Our aim is a uniaxial stress of 2.20 GPa for Mg3Zn5O8 (Pm), within 0.20 GPa, by choosing the strain along [001] under uniaxial stress. We find the right setting through rigid-ion Morse calculations done with LAMMPS. Only the following settings can be computed: -2, -1, +1 and +2 %.

A first run at -2 % gives a value of -2.00 GPa.

The result is too low. Physics helps with the next choice here: more stretching needs more tensile stress. Following this, we move to -1 %, which gives -1.02 GPa.

Fitting a straight line to the last two points, we expect the target at roughly +2.3 %. The closest available choice, +2 %, yields 2.14 GPa.

That lies close enough to the target of 2.20 GPa, and the search is complete after three runs.